Search among 13 crystals that contain germanium for one with a maximum zone-centre phonon frequency without LO shift of 634 cm⁻¹, with a tolerance of 20 cm⁻¹. The maximum zone-centre phonon frequency without LO shift of each candidate is calculated in turn, with PBE in GPAW.

Known mean atomic mass for all candidates:

| candidate | mean atomic mass (u) |
|---|---|
| ZrTiGe2 (Cmmm) | 71 |
| Ge3C (P2/m) | 57 |
| Ta2NbGe6 (C222) | 99 |
| ZnCo2Ge (Heusler) | 64 |
| CoGe (P2_13) | 66 |
| GeSn3O8 (R-3) | 46 |
| Si3Ge4Sn (Pmm2) | 62 |
| ZrGeO4 (Cmmm) | 38 |
| GePb2C (P3m1) | 125 |
| HfSiGe2 (Pm) | 88 |
| Na2ZnGeO4 (C2/m) | 31 |
| SiGe (Amm2) | 50 |
| Ge2SnTeSe2 (P3m1) | 92 |

For crystals that contain germanium, past results show a higher mean atomic mass usually together with a lower maximum zone-centre phonon frequency without LO shift. Candidates are picked accordingly.

A first calculation on SiGe returns 458 cm⁻¹.

Too low. Next is ZrGeO4, which has a lower mean atomic mass (38 u), giving 764 cm⁻¹.

The linear estimate from the last two results is a mean atomic mass of about 43 u. Of the crystals left, GeSn3O8, at 46 u, is nearest, and it gives 644 cm⁻¹.

This is the crystal we were looking for, so the search stops here.